Search across 13 crystals that contain oxygen. Target volume per atom: 11.8 Å³ ± 0.5 Å³. Each candidate is run with PBEsol in ABINIT. Candidates with their known mean atomic mass:

| candidate | structure | mean atomic mass (u) |
|---|---|---|
| BiO | R3m | 112.5 |
| BiBrO | P4/nmm | 101.6 |
| CuO | C2/c | 39.8 |
| CoO | zinc blende | 37.5 |
| SnO2 | R-3m | 50.2 |
| Al2O3 | Pnnm | 20.4 |
| CO2 | I-42d | 14.7 |
| SiO2 | P3_121 | 20.0 |
| MgO2 | R-3m | 18.8 |
| BaFeO3 | cubic perovskite | 48.2 |
| CoO | rock salt | 37.5 |
| Al2O3 | R3m | 20.4 |
| SnO2 | P4_2/mnm | 50.2 |

The choice follows a trend seen before in crystals that contain oxygen. A higher mean atomic mass there mostly means a larger volume per atom.

1. First candidate: BiBrO. Volume per atom: 20.6 Å³.
2. Result too high. Next candidate CoO (zinc blende), mean atomic mass 37.5 u, lower than before. Result 10.6 Å³.
3. From a linear estimate, the target lies at a mean atomic mass of about 45.2 u. BaFeO3 has 48.2 u and yields 11.9 Å³.

11.9 Å³ for BaFeO3 is within tolerance. Three runs in all.